For SrZrTiPbO6 (Pmm2), the strain along [001] under uniaxial stress is to be found at which the density equals 6.435 g/cm³ within 0.010 g/cm³. To this end, a series of calculations is performed in VASP with PBE. Runs were possible at -3, -1.5, 0, +1.5 and +3 % only, and the discussion below is confined to these settings.

The search begins at -1.5 %, where the result is 6.384 g/cm³. At -3 %, the calculation gives 6.438 g/cm³. This setting was selected because the preceding value was too low and because stretching a crystal usually lowers its density. The deviation from the target is within the tolerance. The search is accordingly complete after two runs.